**Matching a set effective electron mass within crystals of space group Fmmm**

One candidate at a time, the effective electron mass of 10 crystals of space group Fmmm is calculated with PBEsol in GPAW until one comes to 0.793 mₑ, within 0.020 mₑ. Previously calculated band gap for each candidate:

| candidate | band gap (eV) |
|---|---|
| SnSiO4 | 2.4 |
| Ca7MgC16 | 1.7 |
| Rb2K2AlGa3H16 | 0.3 |
| HfSiO4 | 4.3 |
| Ba2ZrHf2TiPb2O12 | 2.8 |
| BaTeSe | 0.3 |
| ZrSi4GeSn2O16 | 2.2 |
| Cs2Pb2Br3Cl3 | 1.4 |
| GaTlSeS | 0.3 |
| Ca3Mg5C16 | 1.7 |

For crystals of space group Fmmm, previous results link a larger band gap to a larger effective electron mass in most cases, which informs the next choice.

The first candidate is SnSiO4, with a calculated effective electron mass of 0.519 mₑ. Since the value is below the target, a candidate with a larger band gap follows: HfSiO4, at 4.3 eV. Result: 0.798 mₑ. This is the crystal that was looked for, after two runs.